Using VASP with PBE, the search determines the biaxial strain in the (001) plane at which the mean nearest-neighbour distance of ScPO4 (I4_1/amd) equals 1.655 Å, within a tolerance of 0.001 Å. Calculations are limited to a fixed set of settings, namely -1, 0, +1 and +2 %.

The first run, at 0 %, gives 1.658 Å.

The latest result is too high. The next setting is taken from the side indicated by the fact that stretching a crystal usually moves its atoms apart, so the search proceeds to −1 %, where the value is 1.651 Å.

Between −1 % and 0 %, two neighbouring settings, the result crosses the target of 1.655 Å, although neither run lands within the tolerance. The workflow reports 0 % as the closest, with 1.658 Å, and notes that interpolating linearly between the two results gives about −0.4 %.